At what biaxial strain in the (11-20) plane does ZrMoN2 (P-3m1) get a volume per atom of 10.647 Å³, within 0.030 Å³? Calculations with PBEsol in the unnamed code answer that. Settings other than -1.5, 0, +1.5 and +3 % could not be run, so only those values are covered.

The first run, at 0 %, gives 10.836 Å³. Here the physics helps: stretching a crystal usually gives it more volume. With the current value too high, the search moves to -1.5 %, giving 10.639 Å³. Close enough: the result is within tolerance, and two runs were needed in total. Between the runs, an interpolation puts exactly 10.647 Å³ at roughly -1.44 %.